The aim is to find the biaxial strain in the (001) plane at which AlInAsP (Pmm2) has a volume per atom of 24.48 Å³, to within 0.03 Å³. Calculations were performed with MACE-MPA-0 using MACE. Calculations are available only at the following settings: -1.5, -0.75, 0, +0.75 and +1.5 %.

The search begins at 0 %, where the result is 24.76 Å³.

As stretching a crystal usually gives it more volume, and the value obtained so far was too high, the search continued with -1.5 %. The result was 24.49 Å³. This is within the tolerance, and the search ends here.